### Selection by volume per atom among crystals of space group I-4

Among 12 crystals of space group I-4, the one with a volume per atom of 10.60 Å³, within 0.80 Å³, is sought. Candidates are calculated one after another with r2SCAN, using VASP 6.6.1. The table below lists each candidate together with its mean atomic mass, which is already known.

```
candidate   mean atomic mass (u)
In4Sb2AsP                    101
MgZn4S5                       45
Al2CuAuS4                     55
InCu2BTe4                     95
Zn2SiSnAs4                    72
Sc2TaNbO8                     41
Zn2GaAgS4                     55
Cu2HgGeS4                     66
BeAg2PbSe4                    93
Al2HgTe4                     109
ZrHfTiGeO8                    43
In2CuAgSe4                    90
```

For crystals of space group I-4, a higher mean atomic mass has in earlier results usually been accompanied by a larger volume per atom. The next candidate was selected accordingly.

Starting with In4Sb2AsP, the calculated value is 30.89 Å³.

The value exceeds the target. The next candidate therefore has a lower mean atomic mass: Sc2TaNbO8, at 41 u, which gives 10.96 Å³.

Its value lies within the tolerance, and it is thus the crystal sought.